Out of 10 films with (001) faces, we look for one with an ionisation energy of 5.6 eV, within 0.1 eV, and compute the ionisation energy one candidate at a time with optB88-vdW in CP2K 2026.2.

Earlier calculations tell us the band gap of all the candidates. Let us write them down.

```
candidate      crystal structure                    film  band gap (eV)
ZrTiO4(001)             P2_12_12                  11.4 Å          2.461
GeO2(001)                      –   9 Å, O at the surface          2.008
PbSe(001)              rock salt                   6.2 Å          1.390
Ge5Se2O8(001)                  –  9 Å, Se at the surface          1.117
Ge5S2O8(001)                   –   9 Å, S at the surface          1.454
TlBr(001)              rock salt                   6.8 Å          3.080
ZnWO4(001)                  P2/c                   9.9 Å          3.230
KVSe2(001)                  C2/c                   7.8 Å          0.291
CsI3(001)                   Pnma                  10.1 Å          1.560
HfO2(001)                 P2_1/c                   5.2 Å          4.196
```

For films with (001) faces, earlier results tell us something useful: when the band gap is larger, the ionisation energy is mostly higher too. So we let the band gap steer the search.

Our first calculation, for HfO2(001), gives an ionisation energy of 7.4 eV. The result is above the target, so we go for a smaller band gap. With ZrTiO4(001), at 2.461 eV, we get 4.8 eV. If we draw a straight line through the last two points, the target sits near a band gap of 2.995 eV. The closest remaining candidate is TlBr(001), at 3.080 eV, and it gives 5.6 eV. This crystal meets 5.6 eV, and we need to look no further.